LiCl (rock salt): the biaxial strain in the (110) plane needed for a wanted mean nearest-neighbour distance

The aim is to find the biaxial strain in the (110) plane at which LiCl (rock salt) has a mean nearest-neighbour distance of 2.59 Å, to within 0.01 Å. I use PBE+D4 in CP2K 2026.2. Runs are available at 0, +1.5, +3 and +4.5 % and at no other settings.

My first run is at +3 %. It gives 2.57 Å.

Result so far: too low. It is known that stretching a crystal usually moves its atoms apart, which points to +4.5 %. That run gives 2.59 Å.

With 2.59 Å at +4.5 %, the target of 2.59 Å is met, using two runs in all.